Among 9 crystals of space group P6_3/mmc, we look for a density of 6.240 g/cm³ within 0.300 g/cm³. Candidates are run one after another, with SevenNet-0 in SevenNet. Known values of the mean atomic mass for the candidates:

| candidate | mean atomic mass (u) |
|---|---|
| Mn2Mo | 68.6 |
| Zr3Al3C5 | 37.7 |
| ZnAl3 | 36.6 |
| GaInSe3 | 84.3 |
| LiHg3 | 152.2 |
| InAuPd | 139.4 |
| CaHfO3 | 53.3 |
| Ba3Nb2PbO9 | 63.3 |
| Rh3W | 123.1 |

Earlier results for crystals of space group P6_3/mmc show that a higher mean atomic mass mostly goes with a higher density. This guides the choice.

1. The first candidate is InAuPd. Its density comes out as 12.742 g/cm³.
2. Too high. Next is Mn2Mo, whose mean atomic mass is lower, at 68.6 u. The result is 9.209 g/cm³.
3. Since the result is too high, the next candidate has a lower mean atomic mass: ZnAl3, at 36.6 u, giving 3.719 g/cm³.
4. A straight line through the last two results puts the target at a mean atomic mass of about 51.3 u. Of the remaining crystals, CaHfO3 comes nearest (53.3 u). It gives 6.159 g/cm³.

That matches 6.240 g/cm³. The search ends after four runs.